# Finding a wanted minimum direct gap among sheets that contain tellurium

I have 14 sheets that contain tellurium to choose from and want one with a minimum direct gap of 1.25 eV, within 0.03 eV. The minimum direct gap is calculated with PBE+D3(BJ) in the unnamed code, candidate by candidate.

For each candidate, the mean nearest-neighbour distance is known from earlier calculations and is given here.

```
candidate                       form  mean nearest-neighbour distance (Å)
GaInTeS       turned 180°, S over Ga                                2.600
GaInTeSe                    3 layers                                2.638
Bi3Sb3Te5Se4            single layer                                2.955
ScSbTeSe2               single layer                                2.803
ZrHf2Te2S4              single layer                                2.617
AlGaTe2                     2 layers                                2.577
CaAsTe3                 single layer                                2.698
In4TeSeS2                   2 layers                                2.597
BiSbTe3                     2 layers                                3.056
BiSb5Te9                    2 layers                                3.027
PtTeSe                  single layer                                2.597
Bi3SbTe3Se3             single layer                                2.922
Bi4Sb2Te9               single layer                                3.053
InTe            parallel, Te over Te                                2.823
```

Among sheets that contain tellurium, a larger mean nearest-neighbour distance mostly goes with a smaller minimum direct gap, as earlier results show. This tells me which candidate to try.

First I calculate Bi3SbTe3Se3, which gives 1.18 eV. The result lies below the target. Next I take InTe, with a smaller mean nearest-neighbour distance of 2.823 Å, and obtain 1.24 eV. This is the crystal I was looking for, so the search ends here.